# Which of the crystals of space group P6/mmm reaches a given density

To find a crystal with a density of 7.5 g/cm³, within 0.3 g/cm³, candidates from a set of 10 crystals of space group P6/mmm are calculated one by one. The calculations use PBE in the unnamed code. The following table shows the mean atomic mass of all candidates, known in advance.

```
candidate,mean atomic mass (u)
TiTa4,154.3
TiTe2,101.0
Pt3C2,121.9
Be2Ir,70.1
Hf3C2,111.9
Cr2Ni,54.2
NbAl2B3,29.9
BeAl2,21.0
BeTe2,88.1
Zr3S2,67.6
```

For crystals of space group P6/mmm, the mean atomic mass and the density have mostly risen together in earlier results. Those with a higher mean atomic mass tend to have a higher density, and this guides the choice. For the first candidate, BeAl2, the calculation gives 2.4 g/cm³. To bring the result up, the search picks a crystal with a higher mean atomic mass: Be2Ir (70.1 u). It gives 11.6 g/cm³. By a linear estimate from the last two results, the target corresponds to a mean atomic mass near 48.2 u. The closest remaining candidate is Cr2Ni (54.2 u), which yields 7.9 g/cm³. Too high, so the next choice is NbAl2B3, whose mean atomic mass is lower (29.9 u). The result is 3.4 g/cm³. This search did not find a matching crystal in four runs. Its results, read together with the search rule, place the wanted mean atomic mass between 29.9 u and 54.2 u. No untried candidate has a mean atomic mass within those bounds. The closest value obtained was 7.9 g/cm³, for Cr2Ni.